To find which of 13 crystals that contain nickel reaches a formation energy of -0.17 eV/atom, to within 0.02 eV/atom, the candidates go through r2SCAN calculations in the unnamed code one at a time.

The following table lists the mean nearest-neighbour distance of the candidates, known from earlier calculations.

```
candidate      structure  mean nearest-neighbour distance (Å)
NiAsP             Pca2_1                                 2.28
CoNi2RuGe4            Pm                                 2.36
FeCoNi4Pt3            Cm                                 2.54
NiAgSn2            P-3m1                                 2.63
NiIr2RuSi8          Pmmm                                 2.38
Ni3RuSi8           Pm-3m                                 2.35
TiNiGe      half-Heusler                                 2.43
Al8NiAg7           Pm-3m                                 2.67
Co2NiPt5          I4/mmm                                 2.70
Hf2Ni3S2            R-3m                                 2.34
FeNiPt2           P4/mmm                                 2.65
In2Ni3Ag           P-6m2                                 2.58
CoNiSi4             Pmmn                                 2.29
```

A pattern from earlier results for crystals that contain nickel helps here: those whose mean nearest-neighbour distance is larger mostly have a formation energy that is higher.

1. We begin with Co2NiPt5. Its formation energy comes out as -0.14 eV/atom.
2. The result is too high. Aiming lower, we pick a candidate with a smaller mean nearest-neighbour distance, namely Al8NiAg7 with 2.67 Å, and obtain 0.00 eV/atom.
3. Contrary to the rule of thumb, Al8NiAg7 lands further from the target, a sign that mean nearest-neighbour distance alone does not decide the outcome. We go on. Since the result is too high, the search turns to FeCoNi4Pt3, whose mean nearest-neighbour distance is smaller at 2.54 Å. Its result is -0.16 eV/atom.

That matches the target of -0.17 eV/atom within the tolerance, so the search ends with this crystal.